We want to find the biaxial strain in the (111) plane at which MnNiRhSn (F-43m) has a density of 9.402 g/cm³, give or take 0.020 g/cm³. To find it, we run PBEsol calculations in VASP 6.6.1. The available settings are limited to 0, +1, +2 and +3 %.

Starting at 0 %, the result is 9.782 g/cm³. Our current value is too high, and stretching a crystal usually lowers its density. The search therefore moves to +1 %, which gives 9.661 g/cm³.

From a straight line through the previous two runs, the estimate is about +3.1 %. The next run is at +3 %, as near to it as we can get, giving 9.403 g/cm³. This is close enough to the target, and no further runs are needed.